### Locating a target maximum zone-centre phonon frequency without LO shift within a set of crystals that contain fluorine

The aim was to identify, among 8 crystals that contain fluorine, a crystal whose maximum zone-centre phonon frequency without LO shift is 482.4 cm⁻¹ to within 10.0 cm⁻¹, with each candidate calculated in turn by PBE+D3(BJ) in GPAW.

The volume per atom of each candidate is known from earlier calculations and is listed in the following table.

```
candidate	volume per atom (Å³)
Na4SrS2F2 (P4/mmm)	25.22
BeF2 (Ibam)	11.49
CrF2 (P2_1/c)	13.22
BaBiS2F (P4/nmm)	24.53
Na4SrTe2F2 (P4/mmm)	29.47
HfF4 (P2/c)	12.46
Na4SrSe2F2 (P4/mmm)	26.74
CaF2 (fluorite)	13.65
```

Among crystals that contain fluorine, a larger volume per atom has mostly gone with a lower maximum zone-centre phonon frequency without LO shift in earlier results, and the choice of candidates is guided by this. The first candidate is BaBiS2F, with a calculated maximum zone-centre phonon frequency without LO shift of 363.4 cm⁻¹. With the result below the target, we turned to CaF2, whose volume per atom of 13.65 Å³ is smaller, and found 318.7 cm⁻¹. For CaF2, the result moved away from the target rather than toward it, indicating that more than the volume per atom is at play. As the result is too low, BeF2 was taken next because of its smaller volume per atom, 11.49 Å³, and it gives 1059.4 cm⁻¹. On a linear estimate, the target should be met at a volume per atom near 13.17 Å³. CrF2, with a volume per atom of 13.22 Å³, is the nearest of the remaining crystals and gives 487.0 cm⁻¹. With 487.0 cm⁻¹, CrF2 meets the target of 482.4 cm⁻¹, after four runs.